# Adjusting strain along [0001] under uniaxial stress to reach a target volume per atom for Si3GeO8 (P3)

Using MACE-MPA-0 in MACE, I search for the strain along [0001] under uniaxial stress that gives Si3GeO8 (P3) a volume per atom of 16.788 Å³, with a tolerance of 0.006 Å³. In this workflow I am limited to the settings -1.6, -0.8, 0, +0.8 and +1.6 %.

Starting at -0.8 %, I get 16.724 Å³. At this point the result was too low. It is known that stretching a crystal usually gives it more volume, so the next run used +0.8 % and gave 16.785 Å³. With that, the target is met and no further runs are needed.